**Reaching a target volume per atom in MoS2 (3R-MoS2 type) by varying the biaxial strain in the plane normal to [001]**

The question: at which biaxial strain in the plane normal to [001] does the volume per atom of MoS2 (3R-MoS2 type) reach 15.45 Å³, within 0.01 Å³? Calculations with PBEsol in the unnamed code answer it. Only the settings -4.68, -3.39, -3.27 and 0 % are open to us.

At 0 %, the first run yields 16.21 Å³. So far the value is too high. We know that stretching a crystal usually gives it more volume. The search therefore moves to −3.27 %. The result is 15.46 Å³. That result is close enough to the target of 15.45 Å³. The search stops here.